For Ti4TaC5 (R-3m), the biaxial strain in the (0001) plane is sought at which the density equals 6.82 g/cm³ to within 0.01 g/cm³. The calculations employ PET-MAD-S 1.6 and were run in UPET 0.3.1. Calculations can be carried out only at the following settings: -1.5, -0.75, 0, +0.75 and +1.5 %.

The initial run was made at 0 % and produced 6.90 g/cm³. It is established that stretching a crystal usually lowers its density. Given that the value so far is too high, the next setting to examine is +1.5 %, and its result is 6.76 g/cm³.

A linear estimate from the last two results places the target at about +0.86 %. The run was made at +0.75 %, the closest setting available, and yielded 6.83 g/cm³. The search is therefore complete, having required three runs in total.

For reference, all runs reported so far are summarised in the table below, in order of execution.

```
strain (%)  density (g/cm³)
0                      6.90
1.5                    6.76
0.75                   6.83
```